The aim is to find the biaxial strain in the (0001) plane at which AlB2 (P6/mmm) has a mean nearest-neighbour distance of 1.8853 Å, to within 0.0030 Å. Calculations were performed with MACE-MPA-0 using MACE. Calculations are available only at the following settings: -4.5, -3, -1.5 and 0 %.

The run at 0 %, the first of the series, gives 1.9380 Å. As stretching a crystal usually moves its atoms apart, and the value obtained so far was too high, the search continued with −3 %. The result was 1.9023 Å.

On a straight line through the last two results, the target lies at approximately −4.4 %. At −4.5 %, the closest available setting, the value is 1.8849 Å. The result is close enough to 1.8853 Å, so no further runs are needed. The search took three runs.

All of the runs described in this section appear in the table below, ordered as they were performed.

```
strain (%)  mean nearest-neighbour distance (Å)
0                                        1.9380
−3                                       1.9023
−4.5                                     1.8849
```